# The strain along a shortest lattice vector under uniaxial stress required for a chosen band gap in BiSbSe3 (single layer)

The problem is to find the strain along a shortest lattice vector under uniaxial stress at which the band gap of BiSbSe3 (single layer) reaches 0.624 eV, within 0.009 eV. Calculations with PBE in GPAW are used to answer it. The search is restricted to the settings at which runs can be performed, namely -2, -1, 0, +1 and +2 %.

A first calculation at +2 % gives a value of 0.545 eV. The first run was placed at one end of the range of settings, and its result came out too low. Only settings on one side are left to try, so the search moves to +1 %, which gives 0.598 eV. We have moved the right way but have not yet gone far enough. A run at -1 % gives 0.654 eV. A linear estimate from the last two results places the target near +0.1 %. We therefore run at 0 %, the nearest setting available, and obtain 0.642 eV. No available setting meets the target of 0.624 eV. It lies between the results for the neighbouring settings 0 % and +1 %, but both fall outside the tolerance. The nearest result is that for 0 %, namely 0.642 eV, and linear interpolation places the target at about +0.4 %.

The runs described above are collected in the following table, in the order in which they were carried out.

```
strain (%)  band gap (eV)
2                   0.545
1                   0.598
-1                  0.654
0                   0.642
```